The question addressed here is which of 13 crystals that contain scandium has a density of states near the Fermi level of 0.514 states/eV per atom, within 0.030 states/eV per atom. The density of states near the Fermi level is calculated for one candidate at a time with LDA in Quantum ESPRESSO. The crystal structures used in these calculations had previously been relaxed with r2SCAN. The candidates and their known values of the mean atomic mass are presented in the following table.

```
candidate   structure  mean atomic mass (u)
ScHfSn         P4/nmm                114.05
ScCo3B2        P6/mmm                 40.56
Rb2ScTlCl6     P4/mmm                 63.30
ScHfSb         P4/nmm                115.07
Sc2AlSi2       P4/mbm                 34.61
Sc2In        P6_3/mmc                 68.24
ScAlGeO          R-3m                 40.14
BaSc2FeO6         R-3                 37.91
Cs2ScTlCl6     P4/mmm                 72.79
ScHfAl         P4/nmm                 83.48
YSc4N5         I4/mmm                 33.88
ScInGeO          R-3m                 62.10
ScS         rock salt                 38.51
```

Earlier results for crystals that contain scandium show that those with a higher mean atomic mass mostly have a higher density of states near the Fermi level, and this tendency guides the choice of candidates.

1. The first candidate is Sc2In, and its density of states near the Fermi level comes out at 1.508 states/eV per atom.
2. The value lies above the target. The next candidate is therefore YSc4N5, with a lower mean atomic mass of 33.88 u, and its calculation yields 0.028 states/eV per atom.
3. Joining the last two results by a straight line indicates a mean atomic mass of roughly 45.16 u for the target. The nearest remaining candidate is ScCo3B2 (40.56 u), which gives 0.505 states/eV per atom.

Accordingly, this is the crystal sought, and no further candidates need to be examined.